# Crystals of space group P-4m2 screened for band gap

We look for a band gap of 2.362 eV, within 0.090 eV, among 13 crystals of space group P-4m2. Each candidate gets its own WC calculation in FLEUR MaX-R8.1. The geometries used here were relaxed with PBE first.

For guidance, here is the known mean atomic mass of each candidate:

```
candidate    mean atomic mass (u)
Na4Tl3Cu                       96
Ga2Fe3Mo3C2                    62
Ge3C                           57
KNaPbN2                        59
HfTiO4                         48
GaInN2                         53
Ga2PN                          46
GaAlN2                         31
GaInAs2                        84
Mn3IrP                         78
GaInP2                         62
ZrTiO4                         34
Al2SbAs                        63
```

Among crystals of space group P-4m2, those with a higher mean atomic mass mostly have a smaller band gap. We use this trend to choose the next candidate.

The search begins with GaInAs2. The result is 0.000 eV. The value falls short. A lower mean atomic mass should help, so Ga2PN (46 u) is next. It gives 0.348 eV. Since the result is too low, the next choice is GaAlN2, with a lower mean atomic mass of 31 u. The calculation gives 2.591 eV. Drawing a straight line through the last two points gives a mean atomic mass near 33 u. ZrTiO4, at 34 u, is the nearest remaining choice. It yields 2.361 eV. This crystal is the one we were looking for. The search ends after four runs.